The problem is to find the biaxial strain in the (0001) plane at which the mean nearest-neighbour distance of C (R-3m) reaches 1.3634 Å, within 0.0030 Å. Calculations with optB88-vdW in CP2K are used to answer it. Only the settings -4.5, -3, -1.5 and 0 % may be used for runs. Intermediate values are not accessible.

At 0 %, the initial run gives 1.4258 Å.
As the value found so far is too high and stretching a crystal usually moves its atoms apart, the search continues with -1.5 %. The result at this setting is 1.4045 Å.
From a linear estimate based on the last two runs, the target should be reached at about -4.4 %. The run at -4.5 %, the nearest possible setting, gives 1.3617 Å.
This value is close enough to 1.3634 Å, and the search is complete after three runs.